The aim is to find the biaxial strain in the (010) plane that brings the volume per atom of Cu3Sn (Pmmn) to 13.795 Å³ with a tolerance of 0.020 Å³. Calculations are carried out at the r2SCAN level in the unnamed code. The settings considered here are limited to -3.6, -2.4, -1.2 and 0 %.

The search begins at 0 %, where the value is 14.031 Å³.

The result to date is too high. It is established that stretching a crystal usually gives it more volume, so the search continues with -1.2 %, for which a value of 13.905 Å³ is obtained.

A linear estimate based on the last two runs places the target near -2.2 %. The closest setting available is -2.4 %, which yields 13.782 Å³.

This value meets the target within the tolerance, and no further calculations are required.